Here the question is which of 13 crystals of the CsCl type gives a Debye temperature of 230.62 K. A deviation of 10.00 K is allowed. The Debye temperature is calculated candidate by candidate, using SevenNet-l3i5 in SevenNet 0.13.0. For each candidate, the mean atomic mass is known in advance. It is shown below.

```
candidate	mean atomic mass (u)
SrMg	56
AlRu	64
CoSn	89
YCu	76
NiB	35
MnSi	42
VMn	53
MnNi	57
LiPd	57
NbMo	94
SrTl	146
AlRh	65
AlCo	43
```

The choice is guided by earlier results. In crystals of the CsCl type, the mean atomic mass and the Debye temperature mostly move in opposite directions. A higher mean atomic mass points to a lower Debye temperature.

YCu is calculated first. The result is 241.72 K. This lies above the target. A higher mean atomic mass should help. CoSn is taken next, with a mean atomic mass of 89 u. The result is 222.13 K. This crystal meets the target of 230.62 K. The search is complete.